# A survey of crystals of three elements for a chosen volume per atom

We seek, among 11 crystals of three elements, a crystal whose volume per atom equals 10.144 Å³ to within 0.500 Å³, calculating the volume per atom of each candidate in turn with UPET 0.3.1 using PET-OMat-S.

The following table records the mean atomic mass, already known for every candidate.

| candidate | structure | mean atomic mass (u) |
|---|---|---|
| NbGaBi | Cc | 124 |
| Mo2AsP | Pmc2_1 | 74 |
| Pb2SeS | P4/nmm | 131 |
| VAlC2 | R-3m | 25 |
| IrMoO4 | Cmmm | 59 |
| Ti5C2N3 | C2/m | 31 |
| TiAl2Pt | Heusler | 74 |
| Mn2AlP | P2_1 | 42 |
| SrNiGe3 | I4mm | 73 |
| CoNiAs2 | Pnnm | 67 |
| LaCo2Si2 | I4/mmm | 63 |

Earlier results for crystals of three elements point to a common trend: where the mean atomic mass is higher, the volume per atom is mostly larger as well. This relation guided the choice of candidates.

1. The search starts with IrMoO4, for which the calculation gives 11.429 Å³.
2. Too high a result leads next to Mn2AlP, whose mean atomic mass of 42 u is lower, and the calculation gives 12.160 Å³.
3. That Mn2AlP moves the result away from the target shows the limits of the rule of thumb, since the mean atomic mass is not all that counts. Because the last value is too high, Ti5C2N3 is chosen next for its lower mean atomic mass of 31 u, yielding 9.841 Å³.

This crystal is therefore the one that was sought, and the search ended there.